Out of 8 point defects in crystals that contain hafnium, we wanted the one whose gap between filled and empty levels is 0.67 eV, give or take 0.03 eV. Each candidate was calculated in turn with PBEsol, using CP2K 2026.2. The table below lists the distance to the site's neighbours for each candidate, as known from earlier calculations.

<table>
<tr><th>candidate</th><th>crystal structure</th><th>defect</th><th>mean distance to neighbours (Å)</th></tr>
<tr><td>HfTiPb2O6</td><td>Pmm2</td><td>8.33% F</td><td>2.122</td></tr>
<tr><td>Ba2ZrHfO6</td><td>Fm-3m</td><td>25% V</td><td>2.013</td></tr>
<tr><td>SrLi2HfGe2</td><td>P-62m</td><td>As-doped, cell of 36 atoms</td><td>2.616</td></tr>
<tr><td>ZrHfSn2S8</td><td>C2/m</td><td>Se-doped, cell of 24 atoms</td><td>2.730</td></tr>
<tr><td>Hf2Sn2TeS7</td><td>Cm</td><td>Zr-doped, cell of 24 atoms</td><td>2.549</td></tr>
<tr><td>HfTiO4</td><td>Pmc2_1</td><td>6.25% N</td><td>1.885</td></tr>
<tr><td>HfO2</td><td>P4_2/nmc</td><td>25% W</td><td>2.045</td></tr>
<tr><td>HfPdSi</td><td>Pnma</td><td>25% As</td><td>2.695</td></tr>
</table>

The choice is guided by earlier results for point defects in crystals that contain hafnium: in those, a larger distance to the site's neighbours mostly came with a smaller gap between filled and empty levels. The first candidate is Zr-doped Hf2Sn2TeS7, and its gap between filled and empty levels comes out at 0.00 eV. Too low, so the next choice is a crystal whose distance to the site's neighbours is smaller. That is HfTiO4 with 6.25% N, at 1.885 Å, and it comes out at 0.69 eV. This is close enough to the target of 0.67 eV, so the search ends here, after two runs.